**Determination of the biaxial strain in the (111) plane that yields a prescribed Fermi velocity in Mn3Ge (Cu3Au type)**

A sequence of runs with r2SCAN in GPAW is carried out to identify the biaxial strain in the (111) plane at which the Fermi velocity of Mn3Ge (Cu3Au type) equals 3.015 ×10⁵ m/s within 0.020 ×10⁵ m/s. The settings considered here are restricted to -0.8, 0, +0.8 and +1.6 %.

A first calculation at 0 % gives 2.719 ×10⁵ m/s.

Since the value is too low and the direction of change is not yet known, a second calculation is carried out at +1.6 %, yielding 3.006 ×10⁵ m/s.

The target is thus reached within the tolerance, and the search was completed after two runs.